Crystals that contain titanium with a specified Young's modulus

The task is to find, among 10 crystals that contain titanium, one with a Young's modulus within 9.00 GPa of 226.33 GPa. Each candidate requires a separate PET-OMat-S calculation in UPET.

Values of mean nearest-neighbour distance for the candidates, from earlier calculations:

| candidate | structure | mean nearest-neighbour distance (Å) |
|---|---|---|
| Ti3NbN4 | P4/mmm | 2.114 |
| Ti3W3SiGe2 | P-62m | 2.585 |
| ZrHf2TiN4 | I4/mmm | 2.226 |
| TiTaAg2 | P4/mmm | 2.845 |
| HfTi2C3 | P-3m1 | 2.212 |
| Ti3CdC | Pm-3m | 2.297 |
| TiNbAl2 | I4/mmm | 2.830 |
| Ti2TaNbCo8 | P3m1 | 2.478 |
| Ti4TaC5 | R-3m | 2.178 |
| TiCo4W | F-43m | 2.470 |

For crystals that contain titanium, earlier results indicate that the Young's modulus is mostly lower where the mean nearest-neighbour distance is larger. The search uses this as a guide. The first candidate is Ti3CdC, with a Young's modulus of 238.31 GPa. Too high. Next: TiCo4W, with a larger mean nearest-neighbour distance (2.470 Å). Result: 303.27 GPa. The result for TiCo4W moved away from the target, contrary to the rule of thumb, so the mean nearest-neighbour distance does not determine the outcome alone. The search continues. Since the value lies above the target, Ti3W3SiGe2 is chosen for its larger mean nearest-neighbour distance of 2.585 Å. It yields 221.35 GPa. This is the crystal sought. The search is complete after three runs.